The question addressed is which strain along [100] under uniaxial stress brings the density of NiRu (P4/mmm) to 10.801 g/cm³, within 0.007 g/cm³. Answers are obtained from PET-OMat-S calculations carried out in UPET. Within this study, a crystal can be evaluated at -1.5, 0, +1.5 and +3 % only.

At 0 %, the initial calculation yields 10.754 g/cm³. So far the value is too low. It is known that stretching a crystal usually lowers its density. The search therefore moves to −1.5 %, and the result is 10.799 g/cm³. This is within the tolerance around the target, and no further runs are needed. The search required two runs in total.